The target is a lattice parameter a of 9.029 Å for Si3GeO8 (C2/m), within 0.050 Å. To find the share of Si replaced by Hf that gives it, runs with SevenNet-0 in SevenNet 0.13.0 were made. For this search, the permitted settings are 0, 33.3, 66.7 and 100 % and no others.

Starting at 33.3 %, the calculation yields 8.737 Å. The result falls short of the target. To find which way to move, a second run is made at 0 %, with 8.563 Å. From a linear estimate through the last two runs, the target lies at about 89 %. The closest setting, 100 %, gives 9.486 Å. The results at 33.3 % and 100 % lie on either side of the target. The run at 66.7 % in between yields 8.996 Å. That is close enough to 9.029 Å, so the search stops after four runs. For exactly 9.029 Å, interpolation between the runs suggests a setting of about 68.9 %.

Below, the runs appear in the sequence in which they were carried out.

| share replaced (%) | a (Å) |
|---|---|
| 33.3 | 8.737 |
| 0 | 8.563 |
| 100 | 9.486 |
| 66.7 | 8.996 |